Question: what biaxial strain in the (11-20) plane gives SiGe6Sn5 (P3m1) a mean nearest-neighbour distance of 2.534 Å, within 0.001 Å? The runs below use SevenNet-0+D3(BJ) as implemented in SevenNet. The settings I can compute are limited to -3, -2, -1 and 0 %.

At 0 %, the result is 2.541 Å. The value so far is too high. Since stretching a crystal usually moves its atoms apart, I moved to -2 %, which gives 2.527 Å.

From a straight line through the last two points, the target lies at roughly -1.0 %. I use -1 % and get 2.534 Å. That is within the tolerance, so the search ends here.